There are 9 films that contain gallium to choose from. We look for one with an ionisation energy of 5.8 eV, within 0.1 eV. The ionisation energy is calculated with LDA in VASP 6.6.1, one candidate at a time. For each candidate, the mean nearest-neighbour distance is already known from previous calculations. The table collects them.

```
candidate          crystal structure                    film  mean nearest-neighbour distance (Å)
AlGaPN(11-20)                   P3m1                   3.5 Å                               1.9636
GaAgO2(11-20)                   P3m1                   4.6 Å                               1.8989
Al3GaSbAs3(010)                   Cm                  10.2 Å                               2.4496
Li3AlGa2O6(100)                 C2/m                   4.3 Å                               1.8252
GaIn2As3(100)                  I-4m2                   4.2 Å                               2.4827
AlGa2Sb3(11-20)                 P3m1                   4.3 Å                               2.5896
Ga2InSbAs2(11-20)               P3m1                   6.3 Å                               2.4928
Al3GaO6(0001)                      –  9 Å, Ga at the surface                               1.8067
GaAs(10-10)                 wurtzite                   3.4 Å                               2.3825
```

Earlier results for films that contain gallium show a trend. Those with a larger mean nearest-neighbour distance mostly have a lower ionisation energy. We use this to choose the next candidate.

GaAgO2(11-20) is calculated first. Its ionisation energy is 6.3 eV.

The result is above the target. The next candidate should have a larger mean nearest-neighbour distance. We take GaAs(10-10), whose mean nearest-neighbour distance is 2.3825 Å. It gives 5.5 eV.

Too low. We move to a smaller mean nearest-neighbour distance and choose AlGaPN(11-20) (1.9636 Å). The result is 5.8 eV.

The result is close enough to the target. This crystal is the answer.